Using VASP with PBE0, I looked for the share of Si replaced by Ge at which the band gap of TiNiSi (half-Heusler) came to 1.551 eV, allowing a deviation of 0.008 eV. Before these runs, the structures had already been relaxed with PBEsol. The calculations could only be run at 0, 25, 50, 75 and 100 %.

The starting point was 25 %, and the run there gave 1.679 eV. Too high, and one point was not enough to know the direction. A second run at 50 % gave 1.635 eV. Drawing a straight line through the last two results put the target at roughly 98 %, so I ran the closest available setting, 100 %. It gave 1.553 eV. That matched the target of 1.551 eV within the tolerance, so I stopped.